**Share of N replaced by P needed for a given lattice parameter c in ZrN (NiAs type)**

Target: a lattice parameter c of 5.44 Å ± 0.02 Å for ZrN (NiAs type). Setting varied: share of N replaced by P. Method: PBEsol, run in VASP 6.6.1. Only the settings 0, 5.56, 12.5 and 25 % are available for runs.

The search starts at 12.5 %, which gives 5.55 Å.

The result exceeds the target. A second run, at 25 %, shows the direction and gives 5.79 Å.

A linear estimate from the last two runs gives about 6.8 %. The next run uses the nearest setting, 5.56 %, and gives 5.49 Å.

Drawing a straight line through the last two results puts the target near 2.3 %. The run at 0 %, the nearest setting, gives 5.44 Å.

This lies within the tolerance of the target, so no further run is needed. Total: four runs.

In order, the runs were as follows.

```
share replaced (%),c (Å)
12.5,5.55
25,5.79
5.56,5.49
0,5.44
```